This search looks for the biaxial strain in the (001) plane that brings the maximum zone-centre phonon frequency without LO shift of BP (zinc blende) to 758.5 cm⁻¹. A deviation of up to 1.0 cm⁻¹ is accepted. All runs use GFN1-xTB in tblite. Calculations could be carried out at 0, +0.75, +1.5 and +2.25 % and at no other settings.

A first calculation at 0 % returns 783.0 cm⁻¹. Since the first setting lies at one end of the range, a result that is too high leaves only one side open. The search moves to +1.5 %. This run gives 766.6 cm⁻¹. The last two runs suggest, on a straight line, a setting of about +2.24 %. The closest available choice is +2.25 %, which gives 758.6 cm⁻¹. This value meets the target of 758.5 cm⁻¹ within the tolerance. The search is complete.